### Search for the pressure that gives LiBr (rock salt) the wanted linear thermal expansion coefficient at 300 K

The aim is to find the pressure at which LiBr (rock salt) has a linear thermal expansion coefficient at 300 K of 21.88 ×10⁻⁶/K (within 2.00 ×10⁻⁶/K), using PBEsol calculations carried out with VASP. Runs are restricted to 0, 5, 10 and 15 GPa.

A value of 43.64 ×10⁻⁶/K is obtained in the first run, at 0 GPa. The first run was made at one end of the available range, and its result was too high. Only settings on one side of it therefore remain, and the next run uses 10 GPa, which gives 16.32 ×10⁻⁶/K. As 0 GPa and 10 GPa give results on either side of the target, the search continues at 5 GPa, which lies between them. The value there is 23.04 ×10⁻⁶/K. That is close enough to 21.88 ×10⁻⁶/K, and the search concludes after three runs.